The target is an ionisation energy of 7.78 eV, within 0.20 eV, among 14 films that contain silicon. Calculations with PBEsol in GPAW were done for one candidate at a time.

The band gap of each candidate is already known from earlier calculations and is listed in the table below.

| candidate | crystal structure | film | band gap (eV) |
|---|---|---|---|
| Si2Ge3Sn(010) | Cm | 4.0 Å, H-capped | 1.9 |
| SiGe2(11-20) | P3m1 | 4.0 Å, H-capped | 2.1 |
| Si4GeSn(010) | Imm2 | 8.0 Å, H-capped | 0.8 |
| Si3GeC2(100) | Imm2 | 8.0 Å | 0.2 |
| SiO2(100) | I4_1/amd | 3.5 Å | 5.0 |
| SnSiO4(100) | P-42_1m | 4.5 Å | 2.6 |
| SiC(110) | zinc blende | 15.4 Å, H-capped | 1.6 |
| Si2GeC(100) | Pmn2_1 | 8.5 Å | 0.3 |
| SrGaSiH(11-20) | P3m1 | 4.2 Å | 0.5 |
| Si2Ge2F(010) | – | 13 Å, H-capped, F at the surface | 0.2 |
| BaTlSiH(11-20) | P3m1 | 9.0 Å | 0.4 |
| Si3Ge(110) | Pmma | 6.9 Å, H-capped | 1.8 |
| ZrSiO4(110) | I4_1/amd | 7.0 Å | 4.2 |
| SiGe(100) | Iba2 | 6.8 Å, H-capped | 0.5 |

Previous results indicate that, for films that contain silicon, those with a larger band gap tend to have a higher ionisation energy as well. I used this to select the candidates.

First, SiC(110) was calculated, and the result is 5.05 eV. The value is below the target, so the next candidate has a larger band gap. This is ZrSiO4(110) (4.2 eV), which gives 7.80 eV. As this falls within the tolerance, this crystal is the one sought, and no further crystals were examined.